A worked example: the volume per atom of Zr2Mo2SiC3 (P6_3mc) as a function of the strain along [1-100] under uniaxial stress

The task: find the strain along [1-100] under uniaxial stress at which Zr2Mo2SiC3 (P6_3mc) has a volume per atom of 12.683 Å³, give or take 0.006 Å³. Calculations with PBEsol, run in the unnamed code, will answer it. Keep in mind that runs can only be done at the following settings: -0.75, 0, +0.75 and +1.5 %.

Our first try is at 0 %, and it gives 12.596 Å³.

So far the value is too low. Since stretching a crystal usually gives it more volume, the next setting should lie on the side this points to, so we try +0.75 %. It gives 12.638 Å³.

From the last two runs, a linear estimate puts the target at roughly +1.55 %. We take +1.5 %, the nearest available setting, and obtain 12.680 Å³.

Here the result matches the target of 12.683 Å³ within the tolerance, and the search ends.